# Picking out a crystal with the right Debye temperature from crystals of space group R-3m that contain nitrogen

Our goal is a crystal with a Debye temperature of 621.2 K, within 20.0 K, chosen from 15 crystals of space group R-3m that contain nitrogen. The calculations use PET-OMat-S in UPET 0.3.1, and we run them for one candidate at a time. Before we start, it helps to look at the known mean atomic mass of each candidate, listed below.

| candidate | mean atomic mass (u) |
|---|---|
| Zr5SiN8 | 42.59 |
| ZrHf4N5 | 87.52 |
| ZrNb3N4 | 53.25 |
| Ga6InN7 | 45.09 |
| In2TeN | 92.81 |
| Y2ScInN4 | 49.20 |
| Ce2AsN | 92.29 |
| In2SeN | 80.65 |
| ScAl4Ga3N8 | 29.63 |
| SrZrN2 | 51.71 |
| ZnSiN2 | 30.37 |
| Zr4VN5 | 48.59 |
| ZrSi3Ge2N8 | 30.91 |
| In2SN | 68.93 |
| Nb5CN4 | 53.26 |

Earlier calculations on crystals of space group R-3m that contain nitrogen show a trend that guides our choice: crystals of this kind with a higher mean atomic mass mostly have a lower Debye temperature. We begin the search with SrZrN2. The result is 564.0 K. Too low, so next comes Ga6InN7 with a lower mean atomic mass of 45.09 u, giving 614.2 K. We can stop here: this crystal meets the target of 621.2 K.